Finding the biaxial strain in its plane for a target effective electron mass in WMo3Se7S (single layer)

We look for the biaxial strain in its plane that brings the effective electron mass of WMo3Se7S (single layer) to 0.44 mₑ (tolerance 0.01 mₑ), calculating with r2SCAN in GPAW 26.7.0. Only the settings -1, 0, +1 and +2 % are available for runs.

We start at +2 % and obtain 0.42 mₑ. 0 % is tried next and gives 0.47 mₑ. It was the only direction left, because the first run used an extreme setting and its value was too low. A straight line through the last two runs reaches the target at about +1.2 %. The nearest available setting is +1 %, which gives 0.44 mₑ. This is within tolerance: +1 % gives 0.44 mₑ against a target of 0.44 mₑ, after three runs.